Candidates among crystals of space group P3m1 for a specified band gap

I search 9 crystals of space group P3m1 for a band gap of 1.640 eV ± 0.050 eV, calculating one candidate after another with PBEsol in FLEUR. Before these calculations, all structures were relaxed with r2SCAN.

For guidance, here is the mean atomic mass of each candidate, known beforehand.

```
candidate  mean atomic mass (u)
GaAlAs2                      62
Al2InP3                      44
SiC                          20
Ru2Mo2CN3                    56
SrAlSiH                      36
ZnHg2S3                      94
Zn3TeS2                      65
AlGaInSb3                    96
GaInSbP                      84
```

I rely on a trend from earlier results for crystals of space group P3m1: those whose mean atomic mass is higher mostly have a band gap that is smaller. The first candidate is AlGaInSb3, and its band gap comes out as 0.000 eV. Too low. I pick SiC, with a lower mean atomic mass of 20 u, and get 1.633 eV. The result is close enough to 1.640 eV. I take this crystal as the answer.